Searching crystals of space group P-3m1 for a target transverse speed of sound

Question: which of 14 crystals of space group P-3m1 reaches a transverse speed of sound of 2.05 km/s, within 0.10 km/s? Candidates are taken one by one and calculated with PET-OMat-S in UPET.

Earlier calculations give the following values of mean nearest-neighbour distance for the candidates.

| candidate | mean nearest-neighbour distance (Å) |
|---|---|
| TiTaCrN3 | 2.108 |
| HfVN2 | 2.181 |
| Zr3HfAl4N8 | 2.144 |
| NiPtSn2 | 2.654 |
| Fe3Co4Ni2Sn3 | 2.570 |
| ZrHf2WN4 | 2.263 |
| Mg2SnS3 | 2.686 |
| Au5Pd3Sn8 | 2.798 |
| Ti2NbN3 | 2.141 |
| SrMg2Bi2 | 3.075 |
| ZrPdTe4 | 2.814 |
| NiAgSb2 | 2.679 |
| Sc2GaN3 | 2.211 |
| SnPb2Te2Se | 3.166 |

In previous results for crystals of space group P-3m1, the transverse speed of sound is mostly lower when the mean nearest-neighbour distance is larger. That trend guides which candidate to try.

1. For Ti2NbN3, the first candidate, the result is 4.55 km/s.
2. The result is too high. We move to a crystal with a larger mean nearest-neighbour distance, ZrPdTe4 (2.814 Å), which gives 1.43 km/s.
3. A linear estimate through the last two points gives a mean nearest-neighbour distance of about 2.680 Å. The remaining crystal closest to that is NiAgSb2, at 2.679 Å. It comes out at 1.87 km/s.
4. The linear estimate from the last two results is a mean nearest-neighbour distance of about 2.624 Å. The closest remaining candidate is NiPtSn2 (2.654 Å). It gives 1.99 km/s.

This crystal is the one that was looked for, so the search stops here.